**Worked solution: a target Debye temperature among crystals of space group P4/nmm**

Problem: which of 9 crystals of space group P4/nmm has a Debye temperature of 527.1 K, within 20.0 K? I calculate the Debye temperature with PET-OMat-S in UPET 0.3.1, one candidate at a time. The mean atomic mass of each candidate is already known and listed below.

| candidate | mean atomic mass (u) |
|---|---|
| CaMnPb | 100.7 |
| ZrAl2Cu | 52.2 |
| HfWO4 | 71.1 |
| ZrCuPb2 | 142.3 |
| LiZrSiP | 39.3 |
| MoSiGe | 65.6 |
| KMgSb | 61.7 |
| Ag2AuPdSn2 | 126.1 |
| TaNbN | 96.0 |

Earlier results for crystals of space group P4/nmm show that those with a higher mean atomic mass mostly have a lower Debye temperature. I use this to choose the next candidate.

For ZrCuPb2, my first candidate, I obtain 134.1 K.

Since that falls short, I pick MoSiGe, with the lower mean atomic mass of 65.6 u. Its result is 565.4 K.

The straight line through the last two results crosses the target at a mean atomic mass of about 72.4 u. I therefore calculate HfWO4 (71.1 u), which gives 518.6 K.

The result is within the tolerance, so this is the crystal I wanted.